Using PBE+D3(BJ) in Quantum ESPRESSO, candidates from 10 crystals that contain bismuth are calculated in turn to find a formation energy of -0.2147 eV/atom, within 0.0300 eV/atom.

Known mean atomic mass of each candidate:

```
candidate	mean atomic mass (u)
BiI (P6_3/mmc)	167.9
BiSbTe2Se (P2_1/m)	133.0
InBiSb2Te6 (Cm)	133.3
BiI3 (P-3)	147.4
Al2Bi2Te3 (R-3m)	122.1
Bi2SeO2 (R-3m)	105.8
GeSnBiSb3Te8 (Cm)	127.6
AuBi2 (fluorite)	205.0
Ba3BiP (P-6m2)	130.4
BiSb3Te6 (C2/m)	134.0
```

The choice follows earlier results for crystals that contain bismuth: those with a higher mean atomic mass mostly have a higher formation energy as well.

Starting with AuBi2: -0.0257 eV/atom.

That is too high, so the next candidate should have a lower mean atomic mass: BiI, with 167.9 u, which gives 0.2655 eV/atom.

For BiI the value moved away from the target, against the rule of thumb. The mean atomic mass alone does not decide, and the search continues. Since the value is too high, GeSnBiSb3Te8 is tried next for its lower mean atomic mass of 127.6 u. It gives -0.1573 eV/atom.

Linear estimate from the last two results: a mean atomic mass of about 122.1 u. Next is Al2Bi2Te3 (122.1 u), the closest left, with -0.2269 eV/atom.

That matches the target of -0.2147 eV/atom within the tolerance. Search done after four runs.